I look for the share of Ti replaced by Ta that gives TiB2 (P6/mmm) a lattice parameter a of 3.076 Å, within 0.003 Å. Method: PBEsol, run in Quantum ESPRESSO. I can only run the calculation at 0, 33.3, 66.7 and 100 %.

I begin with 100 % and get 3.085 Å. I started at one end of the available settings and the value was too high. Every remaining setting lies on one side. With 33.3 % the value is 3.042 Å.

The target lies between the results at 33.3 % and 100 %, so I try 66.7 %. It gives 3.069 Å. I found no setting within the tolerance. Between the neighbours 66.7 % and 100 % the result passes 3.076 Å, at about 81 % if I draw a straight line. The nearer of the two is 66.7 %, with 3.069 Å.